Find the biaxial strain in the (001) plane for which the minimum direct gap of Si3GeO8 (Immm) equals 3.995 eV, within 0.030 eV. The calculations use LDA and run in Quantum ESPRESSO. The structures used here come from an earlier relaxation with PBEsol. The allowed settings are -1.5, -0.75, 0, +0.75 and +1.5 %. We cannot run a calculation at any other setting.

At 0 %, the first calculation gives 3.784 eV. This is too low. One run does not show which way to go. So a second run is made at −1.5 %. It gives 4.062 eV. Now the target is bracketed by −1.5 % and 0 %. A run at −0.75 % gives 3.925 eV. The answer is that no available setting works. The target 3.995 eV lies between the results of the neighbours −1.5 % and −0.75 %, and both are outside the tolerance. The closest is −1.5 %, giving 4.062 eV. A straight line through the two results reaches the target near −1.13 %.